At which biaxial strain in the (001) plane does the minimum direct gap of Cr3WO12 (Pm) reach 1.514 eV, within 0.001 eV? Answered by r2SCAN+rVV10 calculations in the unnamed code. Geometries come from an earlier relaxation with rVV10. Only -1.5, 0, +1.5 and +3 % are available as settings.

Start at +3 %, giving 1.433 eV. Value too low at the extreme setting of the first run. That leaves settings on one side only. Next: +1.5 %, giving 1.479 eV.

By a linear estimate the target lies at about +0.4 %. Next run at 0 %, the nearest setting: 1.514 eV. This is within tolerance, and the search ends after three runs.

The table lists each run in sequence.

| strain (%) | minimum direct gap (eV) |
|---|---|
| 3 | 1.433 |
| 1.5 | 1.479 |
| 0 | 1.514 |